Searching among crystals that contain zinc for a chosen effective electron mass

Which of 9 crystals that contain zinc has an effective electron mass of 0.076 mₑ, within 0.009 mₑ? We answer this by calculating candidates one by one with PBE+D3(BJ) in Quantum ESPRESSO. All structures were first relaxed with PBE and then used as they were. The table below lists the minimum direct gap of each candidate, taken from earlier calculations.

| candidate | structure | minimum direct gap (eV) |
|---|---|---|
| Zn2Cd2SeS3 | P3m1 | 0.6 |
| MgZnSe2 | P3m1 | 1.5 |
| Zn2TeSe | P3m1 | 0.4 |
| ZnSiN2 | Pna2_1 | 3.5 |
| MgZnTe2 | P-4m2 | 1.5 |
| MgZnTe2 | P3m1 | 1.2 |
| MgZn6O7 | Imm2 | 0.9 |
| MgZnF4 | Cmmm | 4.9 |
| MgZnSi2N4 | P2_1 | 3.9 |

For crystals that contain zinc, a larger minimum direct gap mostly goes with a larger effective electron mass, as earlier results show. We use this to choose among the candidates.

For MgZnSi2N4, the first candidate, the result is 0.348 mₑ.

The value lies above the target, so the next candidate should have a smaller minimum direct gap. We choose MgZn6O7 (0.9 eV) and obtain 0.172 mₑ.

Being above the target, this points to a smaller minimum direct gap, so we try Zn2TeSe at 0.4 eV. It yields 0.080 mₑ.

That settles the search: this crystal is the one that was looked for.